## Which biaxial strain in the (001) plane yields the wanted density for W2B (I4/mcm)

At what biaxial strain in the (001) plane does W2B (I4/mcm) have a density of 17.36 g/cm³, within 0.03 g/cm³? PBE runs in the unnamed plane-wave code are used to find out. The available settings are -3, -2, -1 and 0 %, and nothing in between can be run.

Starting at −2 % yields 17.21 g/cm³.

Because stretching a crystal usually lowers its density, a value that is too low calls for a move toward −3 %. There the result is 17.38 g/cm³.

Here the search ends, since the result is within the tolerance.